To find which of 11 crystals of space group P4/mmm that contain silicon reaches a longitudinal speed of sound of 6.02 km/s (within 0.07 km/s), candidates were run one by one with PET-OMat-S in UPET 0.3.1.

Known values of mean atomic mass for all candidates are given in the following table.

| candidate | mean atomic mass (u) |
|---|---|
| HfNiSi2 | 73.3 |
| CoRuSi2 | 54.0 |
| ZrNiSi2 | 51.5 |
| NbRu3Si2 | 75.4 |
| TaNbSi2 | 82.5 |
| HfTiRu4Si4 | 74.3 |
| MnSi2 | 37.0 |
| Ni2PdRuSi8 | 45.8 |
| TiNiSi2 | 40.7 |
| NiRuSi2 | 54.0 |
| VCoSi2 | 41.5 |

Earlier results for crystals of space group P4/mmm that contain silicon show that those with a higher mean atomic mass mostly have a lower longitudinal speed of sound. This guides the choice of candidates.

The first candidate is HfNiSi2, and its longitudinal speed of sound comes out as 4.92 km/s. Next, ZrNiSi2, picked for its lower mean atomic mass of 51.5 u because the last value was too low. It returns 5.88 km/s. On a linear estimate, the target corresponds to a mean atomic mass of about 48.3 u. Running Ni2PdRuSi8, the closest remaining candidate at 45.8 u, gives 5.97 km/s. Target of 6.02 km/s met. This crystal is the one the search was after.